For Ga8Se5S3 (Cm), which biaxial strain in the (100) plane gives a minimum direct gap of 1.697 eV, within 0.030 eV? We answer this with calculations in SIESTA 5.4.2, using optB88-vdW. Before these calculations, the structures were relaxed with r2SCAN+D3(BJ). Only the settings -3.6, -2.4, -1.2 and 0 % are available for calculation.

Starting at 0 %, we obtain 1.209 eV. With the first run already at an end of the range and its value too low, there was just one direction left to go. Moving that way to −1.2 % gave 1.518 eV. Drawing a straight line through the last two results, we expect the target at about −1.9 %. The nearest setting we can use is −2.4 %. It gives 1.717 eV. The result falls within the tolerance, so no further runs are needed. In all, three runs were made.